We sought which of 10 crystals of space group P3m1 has a minimum optical phonon frequency of 23.0 cm⁻¹, within 3.0 cm⁻¹, calculating the minimum optical phonon frequency one candidate at a time with PET-OMat-S in UPET.

The following table collects the bulk moduli of the candidates, which are known from earlier calculations.

```
candidate    bulk modulus (GPa)
Zr2Fe8WMo                107.93
MgCuTe2                   39.92
Ti2WSiC4                 180.48
Mg2Cd4Se3S3               48.80
MgCdAsCl                  29.30
Al2Ga3In3P8               68.92
ScInPN                    87.56
Ti8Al2C3N3               178.09
Hf3W3CN5                 292.99
Ga2InN3                  144.03
```

Among crystals of space group P3m1, a higher bulk modulus has mostly gone with a higher minimum optical phonon frequency in earlier results, and the choice of candidates is guided by this.

The search starts with Ti8Al2C3N3, which yields a minimum optical phonon frequency of 62.0 cm⁻¹.

With the result above the target, we turned to Al2Ga3In3P8, whose bulk modulus of 68.92 GPa is lower, and found 32.9 cm⁻¹.

On a linear estimate from the two most recent results, the target corresponds to a bulk modulus near 31.78 GPa. The closest remaining candidate is MgCdAsCl, at 29.30 GPa. Its result is 25.1 cm⁻¹.

With this result, the search has found the crystal it was looking for, after three runs.